The task is to find the share of Si replaced by Ge giving TaSi2 (P6_222) a lattice parameter a of 4.92 Å, to within 0.01 Å. Runs are done with PBEsol in GPAW. The available settings are limited to 0, 16.7, 66.7, 83.3 and 100 %.

Starting at 100 % gives 4.94 Å. Result of the first run: too high, at the end of the range of settings. The search therefore continues on the one remaining side, with 83.3 %, which gives 4.92 Å. This is close enough to the target, and the search ends after two runs.